# Search among crystals that contain antimony for a target formation energy

This search covers 14 crystals that contain antimony. It looks for a formation energy of −0.2957 eV/atom, within 0.0500 eV/atom. Each run is a SevenNet-0 calculation in SevenNet for a single candidate. The following table gives each candidate with its mean atomic mass, known beforehand.

```
candidate    structure  mean atomic mass (u)
AlGaInSb3         P3m1                 96.13
In3SbAsP          P3m1                 95.35
Ga3InSb2P2          Cm                 78.68
Al2Ga4Sb3P3      P-4m2                 65.92
Mn2AlSb           P2_1                 64.65
AlGa2InSb4          Cm                 96.04
Ta6AuSb           Pm-3                175.55
Al2In4Sb5As       P3m1                 99.75
AlGa2SbAs2        P3m1                 73.01
LaYScSbO6           R3                 49.05
Al3SbAs2            Cm                 58.76
AlIn4Sb2P3         R3m                 82.27
PbSb2O6          P-31m                 60.75
CoAuSb4           P2/m                123.82
```

For crystals that contain antimony, earlier results link the mean atomic mass to the formation energy. A higher mean atomic mass mostly means a higher formation energy. Candidates are chosen accordingly.

Ta6AuSb is calculated first. It gives −0.0961 eV/atom. The last result is too high. A crystal with a lower mean atomic mass is next. This is CoAuSb4, with a mean atomic mass of 123.82 u. It gives −0.1699 eV/atom. Too high. The next pick is Al2In4Sb5As, whose mean atomic mass is lower, at 99.75 u. It gives −0.1435 eV/atom. Against expectation, Al2In4Sb5As moved the result away from the target. The mean atomic mass does not explain everything. Since the value is too high, In3SbAsP follows. Its mean atomic mass of 95.35 u is lower. The calculation gives −0.1604 eV/atom. The value lies above the target. So the next candidate should have a lower mean atomic mass. Ga3InSb2P2 is chosen, at 78.68 u. Its result is −0.2026 eV/atom. The value lies above the target. So the next candidate should have a lower mean atomic mass. Al2Ga4Sb3P3 is chosen, at 65.92 u. Its result is −0.2706 eV/atom. Its value meets the target of −0.2957 eV/atom within the tolerance. The search stops with this crystal.